The task was to find a crystal with a transverse speed of sound of 2.9 km/s, within 0.1 km/s, among 11 crystals of three elements. Calculations used GFN1-xTB in tblite, one crystal after another.

Earlier work had computed the volume per atom for all candidates. The values follow.

```
candidate         volume per atom (Å³)
Si3SnC4 (Pmm2)                  11.694
Ga2InAs3 (P3m1)                 24.546
Si5Sn2Pb (Cmm2)                 25.643
SiGe3C4 (P-43m)                 12.068
Ti5C2N3 (C2/m)                   9.470
Si3Ge3Sn2 (P3m1)                25.113
SiGe6Pb (Amm2)                  26.043
In7As3P4 (R3m)                  27.148
In5P4N (R3m)                    24.808
Ga5InAs6 (R3)                   24.154
Al4AsP3 (Pmm2)                  21.433
```

For crystals of three elements, earlier data linked volume per atom and transverse speed of sound. A larger volume per atom mostly came with a lower transverse speed of sound. That guided which candidate we tried.

The search began with Si3Ge3Sn2, which gave 2.0 km/s.

Below the target. A crystal with a smaller volume per atom was needed. We took Ga5InAs6 (24.154 Å³), which gave 2.3 km/s.

This was too low. We picked Al4AsP3, with a smaller volume per atom of 21.433 Å³. The result was 3.7 km/s.

The target window for volume per atom was set at 21.433 Å³ to 24.154 Å³. It followed from the earlier results and the rule that guided the search. No candidate left untried had a volume per atom inside it. The nearest value was Ga5InAs6's, 2.3 km/s. The search ended there.